Tuning the mean nearest-neighbour distance of AlGaO3 (Cm) by biaxial strain in the (001) plane

For AlGaO3 (Cm), which biaxial strain in the (001) plane gives a mean nearest-neighbour distance of 1.814 Å, within 0.001 Å? Each run is a PET-MAD-S 1.6 calculation in UPET. The calculations can be done at -1.6, -0.8, 0, +0.8 and +1.6 % and at no other setting.

Start at 0 %. Result: 1.822 Å. Because stretching a crystal usually moves its atoms apart and the current value is too high, the next setting to try is -0.8 %. This yields 1.818 Å. By a linear estimate the target lies near -1.60 %. The nearest setting available is -1.6 %. Result: 1.814 Å. The result is close enough to the target 1.814 Å. No further run is needed.